Search for the pressure that gives CoCu5Sn2 (Pmm2) a target lattice parameter b

The question is at which pressure the lattice parameter b of CoCu5Sn2 (Pmm2) reaches 5.2688 Å, within 0.0060 Å. Calculations with PBE in the unnamed code answer it. Only the settings 0, 2.5, 5 and 10 GPa are available for runs.

The first run is made at 0 GPa. It gives 5.3867 Å.
Status: the value is too high. Known relation: pressure usually shortens the lattice parameters. Next setting: 2.5 GPa. Result: 5.3536 Å.
The last two results define a straight line. It meets the target near 8.9 GPa. The next run is at 10 GPa, the nearest available setting, and gives 5.2687 Å.
The condition is fulfilled. No further runs are needed.